To find the biaxial strain in the (001) plane that brings the strain normal to the plane of CoPd3Si4 (Pm) to 1.11 % within 0.20 %, a series of PET-MAD-S 1.6 calculations was run in UPET 0.3.1. Calculations are, however, available only at -2.4, -1.2, +1.2 and +2.4 %, so the answer must be drawn from these settings alone.

We begin at +1.2 %, which gives -1.07 %.
Because a crystal that is stretched in a plane usually gets thinner across it, a value that is too low indicates which side of the range to explore. The next run, at -2.4 %, yields 2.36 %.
A straight line through the last two runs reaches the target at about -1.1 %. The nearest available setting is -1.2 %, which gives 1.14 %.
This falls within the tolerance, and the search concludes after three runs.

A complete record of the runs, in the order made, is given in the table below.

\begin{tabular}{lr}
\hline
strain (\%) & normal strain (\%) \\
\hline
1.2 & -1.07 \\
-2.4 & 2.36 \\
-1.2 & 1.14 \\
\hline
\end{tabular}